Question: at which strain along [0001] under uniaxial stress does the minimum direct gap of B2PN (R3m) reach 1.604 eV, within 0.010 eV? Calculations with LAK in VASP answer it. The geometries are those relaxed beforehand with PBEsol. Runs are possible only at 0, +0.8, +1.6 and +2.4 %.

The first run, at +0.8 %, gives 1.693 eV.

The value lies above the target, and a single point gives no direction. We therefore try +1.6 % and get 1.598 eV. The result is close enough to the target of 1.604 eV. The search stops here.